The search covers 11 crystals that contain aluminium, looking for a shear modulus of 101.9 GPa within 3.0 GPa, and each candidate is calculated individually with PET-OMAD-S in UPET. For each candidate, the mean nearest-neighbour distance is known from previous calculations and is shown below.

```
candidate,structure,mean nearest-neighbour distance (Å)
AlGaSbP,Cm,2.4325
Ga3AlN4,Pm,1.9192
AlGa2In3As6,Cm,2.5012
AlIn4Sb5,Imm2,2.7576
Al4AsP3,P-43m,2.3841
AlNiCu,Imm2,2.4883
InAlSb2,P3m1,2.7069
RbYAl8,C2/m,2.7400
AlPt,P2_13,2.5946
Al2GaIn3N6,Cm,1.9630
AlGaRu2,Heusler,2.5815
```

Among crystals that contain aluminium, earlier results indicate that a larger mean nearest-neighbour distance usually goes with a lower shear modulus. That trend is used to guide the search.

For the first candidate, AlGaSbP, the calculated shear modulus is 33.3 GPa. As the result lies below the target, the search continues with Ga3AlN4, where the mean nearest-neighbour distance is smaller at 1.9192 Å, and obtains 103.8 GPa. Ga3AlN4 meets the target with 103.8 GPa, after two runs.